This search goes through 9 crystals that contain antimony to find a minimum direct gap of 0.9 eV within 0.1 eV. The calculations use HSE06@PBE in GPAW 26.7.0, one candidate at a time. The structures were not relaxed with the method used here but with rev-vdW-DF2.

The mean atomic mass is available for all candidates and appears in the following table.

| candidate | mean atomic mass (u) |
|---|---|
| BiSbTe2S (Cm) | 123.60 |
| Ge2BiSbSe5 (P3m1) | 96.76 |
| B5SbN6 (Cm) | 21.65 |
| Ge2Sb2S5 (P-3m1) | 61.01 |
| Ge2BiSbS5 (P3m1) | 70.70 |
| GeBi2Sb2Te7 (P-3m1) | 135.61 |
| LiSbO2 (P4mm) | 40.17 |
| GeBiSbTe4 (P2_1/m) | 130.54 |
| Ge2SbS2I3 (Cmcm) | 88.98 |

Among crystals that contain antimony, a higher mean atomic mass mostly goes with a smaller minimum direct gap. This is known from earlier results. We use it to choose the next candidate. For B5SbN6, the first candidate, the minimum direct gap is 4.3 eV. The value lies above the target. The next choice is GeBi2Sb2Te7, with a higher mean atomic mass of 135.61 u. It gives 0.5 eV. A straight line through the last two results puts the target at a mean atomic mass of about 123.61 u. Of the remaining candidates, BiSbTe2S comes nearest, with 123.60 u. It gives 0.9 eV. The result agrees with the target of 0.9 eV within the tolerance. This crystal is the one looked for.